At which biaxial strain in the (0001) plane does the effective hole mass of Sc4InN5 (R-3m) reach 0.482 mₑ, within 0.030 mₑ? This was determined by r2SCAN calculations in VASP. Calculations are available only at 0, +1, +2 and +3 %.

A first calculation at 0 % gives a value of 0.400 mₑ. With the first run at the outermost setting and its value too low, only settings on the opposite side are left to consider. The next run, at +2 %, gives 0.621 mₑ. The last two runs, joined by a straight line, point to approximately +0.7 %. At +1 %, the closest available setting, the value is 0.555 mₑ. Between the adjacent settings 0 % and +1 %, the results bracket the target of 0.482 mₑ, yet both lie outside the tolerance. The best available choice is therefore +1 %, which gives 0.555 mₑ. By linear interpolation, the target corresponds to about +0.5 %.